**Finding a wanted surface energy among films with (0001) faces**

Find one of 10 films with (0001) faces whose surface energy is 1.381 J/m², within 0.060 J/m². You compute the candidates one after another using PBE in VASP 6.6.1. The following table shows, for each candidate, the mean nearest-neighbour distance that earlier calculations report.

| candidate | crystal structure | film | mean nearest-neighbour distance (Å) |
|---|---|---|---|
| Co3Ir(0001) | P6_3/mmc | 6.2 Å | 2.4958 |
| Al3Pd2(0001) | P-3m1 | 10.4 Å | 2.5517 |
| Ni3Sn(0001) | P6_3/mmc | 8.5 Å | 2.5469 |
| VSi2(0001) | P6_222 | 10.6 Å | 2.4841 |
| GdCl3(0001) | P6_3/m | 6.1 Å | 2.7236 |
| Ag(0001) | P6_3/mmc | 4.8 Å | 2.9112 |
| Al3Ni2(0001) | P-3m1 | 9.8 Å | 2.4264 |
| HfC(0001) | P6_3/mmc | 9.3 Å | 2.2210 |
| NaMo3S3(0001) | P6_3/m | 8.9 Å | 2.5438 |
| Lu(0001) | hcp | 5.5 Å | 3.2959 |

For films with (0001) faces, previous calculations show that mean nearest-neighbour distance and surface energy mostly move in opposite directions. A larger mean nearest-neighbour distance thus points to a lower surface energy, and we choose accordingly. The first candidate is Al3Ni2(0001), and its surface energy comes out as 1.677 J/m². Too high, so you choose Al3Pd2(0001), whose mean nearest-neighbour distance is larger at 2.5517 Å. The calculation gives 1.421 J/m². That matches the target of 1.381 J/m², and the search ends after two runs.